At which strain along [010] under uniaxial stress does the transverse strain of Co3NiSi8 (C2/m) reach 0.26 %, within 0.03 %? We answer this with PBEsol calculations in VASP 6.6.1. Only the settings -1, -0.5, +0.5 and +1 % are available for runs.

The search begins at +1 %, which gives -0.30 %. So far the result is too low. We know that a crystal that is stretched in one direction usually shrinks across it, so we move to -0.5 % and get 0.16 %.

A straight line through the last two runs reaches the target at about -0.83 %. The nearest available setting is -1 %, which gives 0.32 %. Here the search ends without a match. The results for -1 % and -0.5 % bracket 0.26 %, but neither is close enough. The best available is -1 %, giving 0.32 %. Straight-line interpolation puts the target at about -0.81 %.